At what share of Te replaced by S does the lattice parameter b of SnPb4Te4Se (Imm2) come to 6.241 Å, within 0.020 Å? This is settled by calculations with UPET 0.3.1 using PET-MAD-S 1.6. It should be kept in mind that the available settings are limited to 0, 25, 50, 75 and 100 %.

The first run, at 0 %, gives 6.456 Å.

A value that is too high at the very end of the range leaves only the settings on one side to be tried, and the search accordingly moved to 25 %, where the result was 6.401 Å.

Drawing a straight line through the last two points suggests roughly 98 %, so the run is made at the nearest setting, 100 %, which yields 6.000 Å.

A linear estimate based on the two latest runs gives roughly 55 %, and the calculation at the closest available setting, 50 %, returns 6.240 Å.

Since this meets the target of 6.241 Å within the tolerance, the search ended here, having required four runs in all.

For reference, the table below lists every run discussed so far, arranged in the sequence in which it was performed.

| share replaced (%) | b (Å) |
|---|---|
| 0 | 6.456 |
| 25 | 6.401 |
| 100 | 6.000 |
| 50 | 6.240 |